At which biaxial strain in the (001) plane does the density of Ba2IrO4 (I4/mmm) come to 8.23 g/cm³, within 0.02 g/cm³? This is determined here by calculations with PBEsol, carried out in Quantum ESPRESSO. Only the settings -1, 0, +1 and +2 % were available for the runs.

The search begins at 0 %, with a result of 8.34 g/cm³. At this point the result is too high. It is known that stretching a crystal usually lowers its density. This points the search toward +2 %, where the value is 8.11 g/cm³. From the last two runs, a linear estimate puts the target at about +1.0 %. The closest setting available is +1 %, and there the result is 8.22 g/cm³. This meets the target of 8.23 g/cm³ within the tolerance, so the search stops after three runs.

All runs are collected in the following table in the order in which they were carried out.

```
strain (%),density (g/cm³)
0,8.34
2,8.11
1,8.22
```